This search finds the biaxial strain in the (001) plane that brings the volume per atom of MoB (Cmcm) to 10.219 Å³, with a tolerance of 0.020 Å³. All runs were done with PBEsol in the unnamed code. For this question, the choice is limited to -1.6, -0.8, 0, +0.8 and +1.6 %, since those are the only settings at which runs are possible.

Starting at 0 %, we obtain 10.164 Å³. At this point the result is too low. It is known that stretching a crystal usually gives it more volume. Following that, the next run uses +1.6 %, and the value there is 10.377 Å³. Between 0 % and +1.6 % the value crosses the target, so we run at +0.8 % and get 10.270 Å³. The search ends without a match. Settings 0 % and +0.8 % are adjacent and bracket the target of 10.219 Å³, yet both miss the tolerance. Of the two, +0.8 % comes closest with 10.270 Å³. Interpolating linearly between them puts the target at roughly +0.42 %.